### Dependence of the minimum direct gap of YNbO4 (Cmmm) on pressure

The search determines the pressure at which the minimum direct gap of YNbO4 (Cmmm) reaches 2.42 eV to within 0.01 eV, using LDA calculations in Quantum ESPRESSO. All structures are those obtained by prior relaxation with r2SCAN. Results are available solely for 0, 3, 6 and 12 GPa.

At 0 GPa the result is 2.39 eV.

The next run uses 3 GPa and gives 2.43 eV. It lies on the only remaining side, because the first run, at an extreme setting, was too low. This meets the target within the tolerance and concludes the search.